To identify which of 15 point defects in crystals that contain nitrogen reaches a defect formation energy of −1.895 eV within 0.400 eV, the defect formation energy is calculated candidate by candidate with PET-OMat-S as implemented in UPET 0.3.1.

For each candidate, the outward shift of the neighbours obtained in earlier calculations is given in the table below.

| candidate | crystal structure | defect | mean outward shift of neighbours (Å) |
|---|---|---|---|
| Al3P2N | P3m1 | Al vacancy (next to 3 N and 1 P), cell of 23 atoms | 0.230 |
| Mg4Si2GeSnN8 | P1 | Si vacancy (site 1 of 2), cell of 31 atoms | 0.317 |
| Ti2CN | P4/mmm | N-on-C antisite, cell of 32 atoms | 0.015 |
| Al6C3N2 | R-3m | C-on-Al antisite (next to 1 C and 3 N), cell of 33 atoms | 0.025 |
| Ti2N | P4_2/mnm | N vacancy, cell of 23 atoms | 0.027 |
| AlN | zinc blende | N vacancy, cell of 31 atoms | 0.001 |
| AlIn2N3 | Cmc2_1 | N vacancy (next to 2 Al and 2 In), cell of 23 atoms | 0.017 |
| WMoN2 | P3m1 | N vacancy (site 4 of 4), cell of 31 atoms | −0.033 |
| ZrHf3CN3 | R3m | N vacancy (site 1 of 3), cell of 31 atoms | 0.037 |
| YSc2InN4 | I-4m2 | N vacancy (next to 1 In, 3 Sc and 2 Y), cell of 31 atoms | 0.024 |
| Al3InN4 | P3m1 | Al vacancy (site 5 of 6), cell of 47 atoms | 0.317 |
| Si3Ge3N8 | R-3m | Si-on-Ge antisite (4-fold site), cell of 28 atoms | −0.072 |
| Ta2N | P-31m | N vacancy (site 1 of 2), cell of 26 atoms | −0.010 |
| GaAlN2 | P3m1 | N vacancy (next to 4 Al), +1.6% biaxial strain in the (0001) plane, cell of 31 atoms | 0.005 |
| YScAlN3 | Cm | Sc-on-Y antisite (site 2 of 2), cell of 24 atoms | −0.064 |

Earlier results for point defects in crystals that contain nitrogen show that those with a larger outward shift of the neighbours mostly have a higher defect formation energy. This trend was used to guide the choice of candidates. The first candidate is the Sc-on-Y antisite in YScAlN3, for which a defect formation energy of −0.699 eV is obtained. The value is too high, and the Si-on-Ge antisite in Si3Ge3N8, having a smaller outward shift of the neighbours of −0.072 Å, is therefore examined. It gives −1.822 eV. The candidate meeting the target is the Si-on-Ge antisite in Si3Ge3N8, with −1.822 eV.